### A crystal with a set volume per atom among crystals that contain gallium

Search over 11 crystals that contain gallium. Target volume per atom: 15.68 Å³ within 0.20 Å³. Each candidate is a separate PBE+U calculation in VASP.

Candidates and their known mean atomic mass:

```
candidate    structure  mean atomic mass (u)
Ba3GaCoO6         R-3c                    58
Ga2Co2SiO8        C2/m                    32
Eu4Ga12Pd        Im-3m                    91
Sr3CrGaO6         R-3c                    44
EuGa2Ni3        P6/mmm                    78
Eu4Ga16Co3      P4/mmm                    83
Ba4Ga2Ni2O9       Fmmm                    56
Gd4Ga12Ni        Im-3m                    90
Ba2Ga3CoO8        P2_1                    48
Mn2Ga2Sb2O9       Pbam                    42
Ga7NiBi4O18         P2                    56
```

The search relies on earlier results for crystals that contain gallium. In these, the volume per atom is mostly larger where the mean atomic mass is higher. Starting candidate: Ga2Co2SiO8, with 10.12 Å³. The result is below the target. EuGa2Ni3 has a higher mean atomic mass (78 u) and is tried next. It gives 15.80 Å³. This crystal fits. The search is complete after two runs.